## Matching a target band gap within crystals that contain sulfur

Which of 13 crystals that contain sulfur reaches a band gap of 1.471 eV, within 0.080 eV? LDA+SOC calculations in GPAW test one candidate at a time. All crystal structures had been relaxed with another method, r2SCAN, before these runs.

The mean atomic mass of each candidate is already known:

| candidate | structure | mean atomic mass (u) |
|---|---|---|
| ZnCuAgSnS4 | I-4 | 60.5 |
| AlGaCu2Se2S2 | C2 | 55.7 |
| Ge3TeSeS | P3m1 | 76.1 |
| Al2CuAuS4 | I-4 | 55.3 |
| Ag2S | P4_32_12 | 82.6 |
| Cu2S | P4_32_12 | 53.1 |
| ZnCd3S4 | P3m1 | 66.4 |
| Ga2CuAuS4 | I-4 | 66.0 |
| Na3BS3 | C2/c | 25.1 |
| Zn3TeSeS | P3m1 | 72.5 |
| Na6B2Se5S | P1 | 41.9 |
| Mg2InAgS4 | I-42m | 49.9 |
| Cd3TeSeS | P3m1 | 96.0 |

Earlier results for crystals that contain sulfur show that a higher mean atomic mass mostly goes with a smaller band gap, which guides the choice.

Starting with AlGaCu2Se2S2, the calculated band gap is 0.806 eV. Since the result falls short of the target, the next candidate is chosen with a lower mean atomic mass. This is Na6B2Se5S, with a mean atomic mass of 41.9 u, and its calculation yields 1.968 eV. The linear estimate from the last two results is a mean atomic mass of about 47.8 u. The closest remaining candidate is Mg2InAgS4, at 49.9 u: 1.499 eV. The result meets the target of 1.471 eV, which ends the search with this crystal.